### Target ionisation energy among films that contain gallium

Among 12 films that contain gallium, one with an ionisation energy of 5.76 eV (tolerance 0.07 eV) is sought. Each candidate is calculated in turn with PBEsol in CP2K. Each candidate's band gap, taken from earlier calculations, is listed below.

\begin{tabular}{lrrr}
\hline
candidate & crystal structure & film & band gap (eV) \\
\hline
GaInO3(10-10) & P6\_3/mmc & 11.5 Å & 0.98 \\
Ga2In2SbAs3(010) & Cm & 4.2 Å & 1.32 \\
AlGa2N3(11-20) & P3m1 & 9.5 Å & 1.87 \\
GaInCu2O4(11-20) & P-3m1 & 4.7 Å & 0.19 \\
LaGaO3(100) & Pnma & 11.0 Å & 2.61 \\
Ga2Se3(0001) & P6\_122 & 16.0 Å & 0.90 \\
GaInSbAs(11-20) & P3m1 & 8.6 Å & 0.96 \\
Y2Sc4Ga3N9(10-10) & – & 8 Å, Y at the surface & 0.92 \\
Al2Ga2InAs5(11-20) & R3m & 4.1 Å & 1.60 \\
NaGaTe2(101) & I4/mcm & 7.8 Å & 1.06 \\
AlGaO3(0001) & R-3 & 13.3 Å & 3.71 \\
CaGaN(100) & P4/nmm & 3.5 Å & 0.68 \\
\hline
\end{tabular}

Guide: for films that contain gallium, earlier results show a higher ionisation energy mostly where the band gap is larger. LaGaO3(100) comes first and yields 6.06 eV. The result is too high. AlGa2N3(11-20), with the smaller band gap of 1.87 eV, follows and gives 5.80 eV. This matches 5.76 eV within the tolerance, so this crystal is the one looked for.